Finding the strain along [001] under uniaxial stress that gives InAs (zinc blende) the wanted transverse strain

The question here is at which strain along [001] under uniaxial stress the transverse strain of InAs (zinc blende) reaches 0.38 %, within 0.09 %. Calculations with GFN1-xTB in tblite 0.8.0 are used to answer it. Calculations can be run only at the following settings: -2, -1, +1 and +2 %.

At +1 %, the first calculation gives -0.42 %.
So far the result is too low. It is known that a crystal that is stretched in one direction usually shrinks across it, and this points to -1 % as the next setting. That run gives 0.42 %.
That is within the accepted range of the target, so the search finishes here.